We searched for the share of O replaced by N that brought the lattice parameter c of Y2O3 (P-3m1) to 5.8396 Å, to within 0.0005 Å, using CHGNet 0.3.0+D3(BJ) calculations in the chgnet package. Only a fixed set of settings was available for the simulations: 0, 5.56, 11.11 and 16.67 %.

The initial run was made at 16.67 % and gave 5.8408 Å. Since the first run, at one end of the settings, had landed too high, the remaining candidates all lay on one side of it. The calculation at 11.11 % followed and returned 5.8395 Å.

With that, the target of 5.8396 Å was met, and the search stopped. An interpolation between the runs put the exact value of 5.8396 Å at about 11.54 %.